This entry records a search among 8 crystals that contain gallium for a minimum direct gap of 0.996 eV, within 0.100 eV. I run r2SCAN+D3(BJ)-ATM in the unnamed plane-wave code for one candidate at a time. The crystal structures were relaxed beforehand with PBEsol, not with the method used here.

Each candidate is listed with its mean atomic mass, known beforehand.

| candidate | structure | mean atomic mass (u) |
|---|---|---|
| V2AlGaSe8 | C2 | 69.20 |
| GaInN2 | Cm | 53.14 |
| NaLiGa2Se4 | C222_1 | 60.66 |
| Sc3GaN4 | R-3m | 32.58 |
| Sc2GaInO6 | R3 | 37.04 |
| AlGa2Sb3 | C222_1 | 88.62 |
| AlGa2In2As5 | R3m | 77.07 |
| AlGa3O6 | Cm | 33.21 |

For crystals that contain gallium, earlier results suggest that the minimum direct gap is mostly smaller when the mean atomic mass is higher. I pick the next candidate with this in mind.

1. I start with Sc2GaInO6, which gives 4.580 eV.
2. The result is too high. Next is AlGa2Sb3, whose mean atomic mass is higher at 88.62 u, and it gives 0.937 eV.

That matches the target of 0.996 eV, so the search ends here after two runs.